Calculations with MACE-MPA-0 in MACE 0.3.16 search 11 crystals that contain manganese for a transverse speed of sound of 4.3 km/s, within 0.1 km/s. One candidate is calculated at a time.

For each candidate, the volume per atom was calculated earlier. These values appear below.

```
candidate           volume per atom (Å³)
MnFeNiPt (Pmmm)                   13.113
Mn2TeS (P-6m2)                    20.109
MnCo2Si (Heusler)                 11.010
MnFe2CoB2 (Fmm2)                   8.790
Mn3CoIr2Ge6 (Cmmm)                15.570
Mn2NCl (P-4m2)                    15.022
MnSnN2 (C2/m)                     12.013
VMnAsP (P3m1)                     13.844
MnZnSeS (Cm)                      22.879
Mg6MnO8 (Fm-3m)                   10.258
MnFe2Ni5 (Cmmm)                   11.328
```

Among crystals that contain manganese, a larger volume per atom mostly goes with a lower transverse speed of sound, according to earlier results. The search made use of this. First, MnZnSeS is tried. It gives a transverse speed of sound of 2.0 km/s. The result is below the target. So the next candidate has a smaller volume per atom: MnFeNiPt, at 13.113 Å³. It gives 2.8 km/s. This falls short of the target. MnFe2CoB2 is chosen next, since its volume per atom of 8.790 Å³ is smaller. The result is 4.3 km/s. The crystal meets the condition. The search took three runs.